The question is at which biaxial strain in the (001) plane the volume per atom of FeNi6Pt (Pmm2) reaches 11.79 Å³. A tolerance of 0.01 Å³ is allowed. Calculations with PET-OMat-S in UPET answer it. We can run the calculation at 0, +0.5, +1 and +1.5 %, and at no other setting.

We start at 0 %. The result is 11.59 Å³. The value so far is too low. We know that stretching a crystal usually gives it more volume. The next setting is therefore +0.5 %. It gives 11.66 Å³. A linear estimate puts the target at about +1.43 %. The closest setting we can use is +1.5 %. This yields 11.79 Å³. The target of 11.79 Å³ is met within the tolerance. The search stops here.